For 11 films that contain sulfur, the electron affinity is not yet known. The crystal that reaches 4.55 eV, within 0.10 eV, is located by calculating the candidates successively with PBEsol+D3 in SIESTA. All structures used here were first relaxed with PBEsol. The band gap of each candidate, known from earlier calculations, is listed in the table below.

```
candidate        crystal structure                    film  band gap (eV)
CsLuS2(11-20)             P6_3/mmc                   3.9 Å           2.92
La2SO2(11-20)                P-3m1                   8.0 Å           2.47
Mg3ZnS4(11-20)                R-3m                   5.5 Å           0.29
MgZn4S5(100)                   I-4                   8.6 Å           1.78
LiAlS2(11-20)                 P3m1                   9.4 Å           2.19
MgCd3S4(010)                P2_1/m                   7.6 Å           0.56
ZnCd2SeS2(100)               I-4m2                   4.1 Å           2.25
K2SBr2O5(11-20)                  –  12 Å, S at the surface           3.04
CuBiS2(100)                   Pnma                  15.4 Å           0.27
InAgS2(110)                  I-42d                   8.2 Å           1.37
MgZnCd2S4(010)                  Cm                   4.0 Å           3.06
```

The choice follows a trend seen in earlier results for films that contain sulfur, in which a larger band gap mostly goes with a smaller electron affinity.

ZnCd2SeS2(100) is calculated first and gives 3.46 eV.

As the result falls short of the target, the next candidate should have a smaller band gap. InAgS2(110), with 1.37 eV, gives 4.49 eV.

Its value lies within the tolerance, and this crystal is accordingly the one that was sought. The search required two runs.